**Tuning the mean nearest-neighbour distance of Ga3AlAs4 (P-4m2) by biaxial strain in the (001) plane**

The aim is to find the biaxial strain in the (001) plane that brings the mean nearest-neighbour distance of Ga3AlAs4 (P-4m2) to 2.433 Å, to within 0.001 Å. Each run is a calculation with r2SCAN+D3(BJ) in the unnamed code. Calculations are available only at -1, 0, +1 and +2 %.

The first run, at 0 %, gives 2.443 Å. So far the value is too high. It is known that stretching a crystal usually moves its atoms apart, and this points to -1 % as the next setting. The calculation there gives 2.434 Å. This meets the target of 2.433 Å within the tolerance, which ends the search.